# Tuning the mean nearest-neighbour distance of SiC (zinc blende) by biaxial strain in the (111) plane

This section determines, by calculation with PBE in Quantum ESPRESSO, the biaxial strain in the (111) plane that gives SiC (zinc blende) a mean nearest-neighbour distance of 1.882 Å to within 0.001 Å. At settings other than -1.5, -1, -0.5 and 0 %, no runs could be done.

A first run is made at 0 %. It gives 1.896 Å. The current result is too high, and stretching a crystal usually moves its atoms apart. This fixes the side on which the next setting is chosen. At -1 % the calculation gives 1.881 Å. Since this value satisfies the tolerance, the search terminates after two runs. The interpolated setting for exactly 1.882 Å is about -0.933 %.